We want to find the strain along [100] under uniaxial stress at which Hf3SnO8 (Pmm2) has a transverse strain of -0.696 %, within 0.070 %. To find it, we use calculations with PET-OMAD-S, carried out in UPET. Calculations are available only at the following settings: -2, -1, +1 and +2 %.

A first run at -2 % yields 0.764 %. The value so far is too high. Since a crystal that is stretched in one direction usually shrinks across it, the next setting should lie on the side this indicates, so we try +1 %. It gives -0.369 %. Taking the last two runs and joining them with a straight line, we expect the target at roughly +1.9 %. The closest available setting, +2 %, gives -0.719 %. That is close enough to -0.696 %, and the search stops after three runs.